# Looking for the right mean nearest-neighbour distance among crystals that contain hafnium

The search is for one of 16 crystals that contain hafnium with a mean nearest-neighbour distance of 3.2095 Å, give or take 0.0300 Å. Each candidate is calculated in turn with MS2 in VASP. Each candidate's mean atomic mass is known in advance, as the table shows:

```
candidate  structure  mean atomic mass (u)
SrHf2SnO6     P4/mmm                 65.93
Hf2WSiO8          P2                 58.07
HfTaNbN3        P3m1                 82.39
ZrHfO4        I4_1/a                 55.62
HfPbO3          P4mm                 86.74
ZrHf2TiO8      P-42m                 52.01
HfV          WC type                114.72
LuHf         WC type                176.73
SrCaHf2O6     P4/mmm                 58.07
ZrHfO4          Cmmm                 55.62
ZrHfO4         P-4m2                 55.62
Hf2CN         P4/mmm                 95.75
Hf3Pd5        P4/mmm                133.45
HfTaVN3         P3m1                 75.40
HfWN2            P-6                 97.59
HfN        NiAs type                 96.25
```

For crystals that contain hafnium, earlier results show that mean atomic mass and mean nearest-neighbour distance tend to rise together: a higher mean atomic mass mostly means a larger mean nearest-neighbour distance. We use this to pick the next candidate. ZrHfO4 (Cmmm) goes first, and its mean nearest-neighbour distance comes out at 2.0813 Å. Since the value falls short, we look for a higher mean atomic mass and choose LuHf, with 176.73 u. Its result is 3.1977 Å. So this is the crystal we set out to find, and it took two runs to get there.